The task was to find the pressure that brought the mean nearest-neighbour distance of InAlN2 (Pmn2_1) to 1.9426 Å, within 0.0010 Å. Each run was a PBE calculation done in VASP. We restricted ourselves to 0, 1.5, 3, 4.5 and 6 GPa, because no calculations could be carried out at any other setting.

We started at 0 GPa and got 1.9616 Å. At this point the value was too high. We knew that pressure usually brings the atoms closer together, so we chose 3 GPa as the next setting, on the side that this pointed to. It gave 1.9502 Å. From the last two points, a straight line gave about 5.0 GPa for the target. The nearest available setting was 4.5 GPa. It gave 1.9449 Å. Still short of the target, we kept going in the same direction to 6 GPa. The result was 1.9397 Å. The search finished with no match. Between the neighbouring settings 4.5 GPa and 6 GPa the result passed through the target of 1.9426 Å, but neither run came within the tolerance. The closer of the two was 4.5 GPa, which gave 1.9449 Å. A straight line through both results reached the target at about 5.2 GPa.